Using HSE06+D3 in VASP 6.6.1, we look for the biaxial strain in the (11-20) plane at which the strain normal to the plane of MoSe2 (P6_3/mmc) equals −0.7 % to within 0.1 %. Keep in mind that calculations are available only at -3, -1.5, +1.5 and +3 %, so the answer has to be one of these settings.

A first run at −3 % gives 1.0 %. So far the result is too high. Recall that a crystal that is stretched in a plane usually gets thinner across it. Following that, we try −1.5 % next and obtain 0.4 %. The linear estimate through the last two runs is about +1.3 %. At +1.5 %, the nearest setting available, the result is −0.4 %. A linear estimate from the last two points puts the target near +2.6 %. We take the closest setting, +3 %, and obtain −0.7 %. This meets the target of −0.7 % within the tolerance, so no further runs are needed.